This section describes how I searched for the strain along [0001] under uniaxial stress at which the minimum direct gap of Zn3Cd2Se2S3 (R3m) equals 0.960 eV within 0.007 eV, with calculations at the PBEsol level in CP2K 2026.2. Only 0, +0.8, +1.6 and +2.4 % can be used as settings.

I started at +0.8 %, which gives 1.006 eV. The value is too high. Since one run alone does not indicate the direction, I tried +1.6 % next and obtained 0.963 eV. This falls within the tolerance, which ends the search after two runs.